Using UPET with PET-MAD-S 1.6+D3(BJ), we search for the biaxial strain in the (001) plane giving Ba2SnPbO6 (Fm-3m) a strain normal to the plane of 0.6 %, within 0.1 %. Runs can only be done at -2, -1, +1 and +2 %.

At +2 %, the first result is −1.0 %. The value so far is too low. Since a crystal that is stretched in a plane usually gets thinner across it, the next run uses −1 %, which gives 0.6 %. This lies within the tolerance of the target, so the search ends after two runs.